Searching films that contain scandium for a chosen ionisation energy

The search covers 9 films that contain scandium, looking for one with an ionisation energy of 6.345 eV, within 0.100 eV. Each candidate is calculated separately with PW91 in VASP 6.6.1. The structures themselves come from an earlier relaxation with PBEsol.

Each candidate's band gap has been calculated before. The values are as follows.

| candidate | crystal structure | film | band gap (eV) |
|---|---|---|---|
| Ba9Sc2GaN9(0001) | – | 8 Å, Sc at the surface | 0.391 |
| YScN2(010) | C2/m | 8.3 Å | 0.285 |
| ScAlN2(010) | C2/m | 4.5 Å | 0.384 |
| Sc2Al5N7(110) | – | 11 Å, Sc at the surface | 1.563 |
| Sc2O3(100) | C2/m | 5.6 Å | 3.830 |
| Sc2AlN3(100) | Cmc2_1 | 5.3 Å | 0.816 |
| ScAlO3(11-20) | R3c | 10.1 Å | 3.918 |
| Sc2GeTe2Se2(010) | Imm2 | 8.5 Å | 0.560 |
| ScInN2(11-20) | P3m1 | 3.5 Å | 1.531 |

The search is guided by earlier results for films that contain scandium, in which a larger band gap usually came with a higher ionisation energy.

The first candidate is Sc2AlN3(100), with an ionisation energy of 2.893 eV. The result lies below the target. We move to a crystal with a larger band gap, ScAlO3(11-20) (3.918 eV), and get 6.691 eV. A linear estimate from the last two results points to a band gap near 3.635 eV. The closest remaining candidate is Sc2O3(100), with 3.830 eV, and its result is 6.405 eV. This crystal meets the target, and the search stops here.